Goal: a band gap of 2.12 eV, within 0.06 eV, among 8 crystals of space group R3m that contain sulfur. One candidate per run, calculated with optB88-vdW in VASP. Geometries were relaxed with r2SCAN in a preceding step.

Known mean atomic mass for all candidates:

| candidate | mean atomic mass (u) |
|---|---|
| ZnS | 48.72 |
| Cd2Pb2TeS3 | 107.88 |
| HgS | 116.33 |
| Zn5TeSeS3 | 62.97 |
| Zn2Cd2TeS3 | 72.42 |
| Mg2Cd2TeS3 | 62.15 |
| Cd5TeSeS3 | 86.48 |
| BeCd3SeS3 | 65.17 |

Among crystals of space group R3m that contain sulfur, earlier results show that a higher mean atomic mass mostly goes with a smaller band gap. This guides the choice of candidates. Run 1: Zn2Cd2TeS3, giving 0.00 eV. This is too low, so the next candidate has a lower mean atomic mass: ZnS, with 48.72 u. It gives 2.12 eV. With this crystal the target 2.12 eV is met, and the search ends after two runs.